Here is the question. At which biaxial strain in the (0001) plane does the maximum zone-centre phonon frequency without LO shift of ScGaIn2O6 (R3) reach 640.8 cm⁻¹, within 2.0 cm⁻¹? We answer it with PBE calculations in the unnamed plane-wave code. There are runs at -3.6, -2.4, -1.2 and 0 %. Those are the only settings we can use.

Start with 0 %. The value comes out at 596.1 cm⁻¹.

At the extreme setting used first, the computed value is too low. The remaining settings lie on a single side, and −2.4 % is taken next. It gives 626.4 cm⁻¹.

Draw a straight line through the last two runs. It hits the target at about −3.5 %. The nearest setting we can use is −3.6 %, and it gives 641.8 cm⁻¹.

That is close enough to the target. The search took three runs.